Calculations with PET-OMAD-S in UPET 0.3.1 were made for one candidate after another, to find among 14 crystals of space group P3m1 one with a lattice thermal conductivity at 300 K of 27.59 W/(m K) within 2.00 W/(m K). Values of the Debye temperature, taken from earlier calculations, were available for all candidates and are listed below.

```
candidate,elastic Debye temperature (K)
ScGaInN3,553.0
Al2GaP3,464.8
AlIn3P4,314.8
AlGaBiAs,218.8
MgBeCdS3,303.2
Al2GaAs3,343.4
Al3Sb2As,296.0
GaB2Sb3,307.6
In6Sb2AsP3,224.6
Si7Ge5,423.4
Zn3HgSe2S2,245.0
AlGa3P4,416.6
Al2Ga4Sb3P3,294.9
MgZn2O3,434.8
```

Among crystals of space group P3m1, a higher Debye temperature had mostly gone with a higher lattice thermal conductivity at 300 K in earlier results, and the candidates were chosen accordingly. Zn3HgSe2S2 was calculated first and gave 2.41 W/(m K). Since the value was below the target, the search moved to a higher Debye temperature with Si7Ge5, at 423.4 K, which gave 38.70 W/(m K). Following a straight line through the two latest results, the target lay at a Debye temperature of about 368.8 K. Al2GaAs3, at 343.4 K, was the nearest of those left and gave 34.36 W/(m K). Since the value was above the target, the search moved to a lower Debye temperature with MgBeCdS3, at 303.2 K, which gave 6.53 W/(m K). A linear estimate from the last two results placed the target near a Debye temperature of 333.6 K. The closest remaining candidate was AlIn3P4, at 314.8 K, which gave 29.68 W/(m K). The result exceeded the target, and GaB2Sb3, whose Debye temperature was 307.6 K, was chosen for its lower Debye temperature. It gave 26.24 W/(m K). This crystal met the tolerance, and the search stopped after six runs.